## Phonon-limited resistivity at 300 K as a criterion for choosing among crystals that contain aluminium

Among 11 crystals that contain aluminium, one is sought whose phonon-limited resistivity at 300 K equals 14 μΩ cm to within 2 μΩ cm. Candidates are calculated in turn with PBEsol, using the unnamed code. For each of the candidates, the Drude plasma energy is already known from previous calculations and is shown below.

| candidate | Drude plasma energy (eV) |
|---|---|
| TiAlIr (I4mm) | 3.29 |
| Al2PtMo (P4/mmm) | 4.69 |
| Al3PtRu2 (Cmmm) | 5.09 |
| Al3Pd2 (P-3m1) | 5.88 |
| Ta2AlC (R3m) | 5.03 |
| TiAlRu2 (Heusler) | 4.88 |
| BaAlGa (P-6m2) | 2.66 |
| ScAl2 (cubic Laves) | 3.98 |
| Al3NiRu2 (P4/mmm) | 5.39 |
| TiAlNi2 (Heusler) | 4.26 |
| TiAl (I4_1/amd) | 2.79 |

Within crystals that contain aluminium, earlier calculations show that a lower phonon-limited resistivity at 300 K mostly accompanies a higher Drude plasma energy. Candidates are chosen with this in mind.

For ScAl2, the first candidate, the calculation yields 19 μΩ cm. This is too high, so a crystal with a higher Drude plasma energy is taken next: TiAlNi2, whose Drude plasma energy is 4.26 eV. It gives 45 μΩ cm. The result for TiAlNi2 moved away from the target, contrary to the rule of thumb. The Drude plasma energy is therefore not the only factor, and the search continues. As the result exceeds the target, the next candidate should have a higher Drude plasma energy. Al3PtRu2, with 5.09 eV, gives 4 μΩ cm. On a linear estimate from the two most recent results, the target corresponds to a Drude plasma energy near 4.89 eV. The closest remaining candidate is TiAlRu2, at 4.88 eV. Its result is 22 μΩ cm. Drawing a straight line through the last two points, one expects the target at a Drude plasma energy of roughly 4.97 eV. Ta2AlC, with 5.03 eV, lies nearest to this and yields 13 μΩ cm. This value agrees with the target of 14 μΩ cm within the tolerance, so this crystal is the one sought.